Using GPAW with revPBE, we calculate the ionisation energy of 11 films with (11-20) faces, one at a time, until one reaches 5.11 eV within 0.05 eV. We used structures previously relaxed at the PBEsol level. We start from the band gap of the candidates, as found in earlier calculations.

| candidate | crystal structure | film | band gap (eV) |
|---|---|---|---|
| ZnHgSe2(11-20) | P3m1 | 4.1 Å | 2.251 |
| In3Sb2As(11-20) | P3m1 | 4.5 Å | 1.321 |
| Zn2PI(11-20) | R3m | 8.1 Å | 2.060 |
| MgZnO2(11-20) | P3m1 | 9.8 Å | 2.160 |
| Al2SbP(11-20) | P3m1 | 8.2 Å | 1.289 |
| CsRbSnF6(11-20) | P3m1 | 9.3 Å | 4.949 |
| In3SbP2(11-20) | P3m1 | 8.6 Å | 1.162 |
| ZnCdTeSe(11-20) | P3m1 | 6.4 Å | 1.986 |
| Al2GaP3(11-20) | P3m1 | 7.7 Å | 1.384 |
| Zn4SeS3(11-20) | P3m1 | 9.6 Å | 2.514 |
| Ga2InSbP2(11-20) | P3m1 | 4.1 Å | 1.717 |

Since earlier results for films with (11-20) faces mostly pair a larger band gap with a higher ionisation energy, we choose candidates accordingly.

The first result, for Zn2PI(11-20), is 5.31 eV. The value is above the target. The next candidate should have a smaller band gap. Ga2InSbP2(11-20) has 1.717 eV, and it gives 5.13 eV. The target is met by Ga2InSbP2(11-20), with 5.13 eV, after two runs.